Which of 15 crystals that contain sulfur has a minimum direct gap of 3.93 eV, within 0.10 eV? Minimum direct gap is calculated one candidate at a time with GLLB-SC in GPAW 26.7.0. Before these runs, each structure was relaxed with LDA.

The candidates, with mean atomic mass as already known:

| candidate | structure | mean atomic mass (u) |
|---|---|---|
| ZnS | P6_3mc | 48.72 |
| K2S | P6_3/mmc | 36.75 |
| MgCdS2 | P3m1 | 50.21 |
| Zn3SeS2 | Cc | 56.54 |
| MgZn2S3 | Cc | 41.87 |
| SrLi2GeS4 | I-42m | 37.80 |
| PbS | rock salt | 119.63 |
| Sn4Se3S5 | R3m | 72.67 |
| BaS | rock salt | 84.70 |
| ZnCd2Te2S | Imm2 | 96.24 |
| CdPbS2 | R3m | 95.93 |
| AgGaS2 | I-42d | 60.43 |
| Be3CdSe3S | R3m | 51.05 |
| ZrHfS4 | Pmmn | 66.33 |
| MgHgS2 | R3m | 72.25 |

In earlier results for crystals that contain sulfur, the minimum direct gap is mostly smaller when the mean atomic mass is higher. This is used to pick candidates.

Start with MgCdS2. Its minimum direct gap is 3.79 eV. The value lies below the target, and a candidate with a lower mean atomic mass is taken: ZnS (48.72 u), which gives 3.96 eV. This is the crystal sought, found after two runs.